This search looks among 9 films that contain silicon for one whose ionisation energy equals 5.188 eV, within 0.040 eV. Candidates are calculated one after the other with PBE in Quantum ESPRESSO 7.5.

Before the search begins, the band gap of each candidate is taken from earlier calculations and listed in the table that follows.

```
candidate       crystal structure             film  band gap (eV)
HfSiO4(110)                 F-43m           11.7 Å          0.767
SiCO4(010)                     Cc            7.8 Å          5.643
ZnSiAsP(11-20)                R3m            3.9 Å          0.492
Si4GeC(010)                    Cm            3.6 Å          0.857
HfSiC2(11-20)                P3m1            8.3 Å          0.726
LiSiNO(100)                Pca2_1           10.5 Å          3.570
Si2P2O(010)                Cmc2_1            9.5 Å          1.074
SiGe3(10-10)               P6_3mc  3.5 Å, H-capped          1.626
SiC(110)              zinc blende  6.2 Å, H-capped          2.468
```

Previous results for films that contain silicon point to a common trend, in which candidates with a larger band gap mostly have a higher ionisation energy. This trend is used to pick the next candidate.

1. The search begins with HfSiC2(11-20), which gives 3.621 eV.
2. The last result falls short of the target, so SiC(110) is calculated next, with a larger band gap of 2.468 eV. It gives 5.175 eV.

With this result inside the tolerance, the crystal is identified, and the workflow stops after two runs.